### Adjusting pressure to reach a target lattice parameter a for TiNi2RuSi8 (P2/m)

This search looks for the pressure at which the lattice parameter a of TiNi2RuSi8 (P2/m) equals 6.23 Å within 0.01 Å. Each run is a PBEsol calculation in CP2K. Runs are possible at 0, 2, 4 and 6 GPa, and at no settings outside this list.

The first run, at 0 GPa, gives 6.26 Å. So far the result has been too high. Pressure usually shortens the lattice parameters, which is why I chose 4 GPa for the next run. The result was 6.19 Å.

Drawing a straight line through the last two points, I expect the target at about 1.7 GPa. The run at 2 GPa, the nearest setting, gives 6.22 Å. This result is close enough to the target of 6.23 Å, and I end the search after three runs.